Search over biaxial strain in the (0001) plane for a target volume per atom of AlGaCu2O4 (P-3m1)

A search was made for the biaxial strain in the (0001) plane that brought the volume per atom of AlGaCu2O4 (P-3m1) to 10.538 Å³, within 0.020 Å³, using calculations with PBEsol in Quantum ESPRESSO. Only the settings -0.8, 0, +0.8 and +1.6 % were accessible to the calculations.

The first run, at 0 %, gave 10.398 Å³. The current value was too low, and because stretching a crystal usually gives it more volume, the search turned to the side this implied. At +1.6 % the result was 10.662 Å³. A linear estimate put the target at approximately +0.85 %. The closest setting that could be used was +0.8 %, where the result was 10.527 Å³. This value satisfied the tolerance set for the target, and the search finished after three runs in total.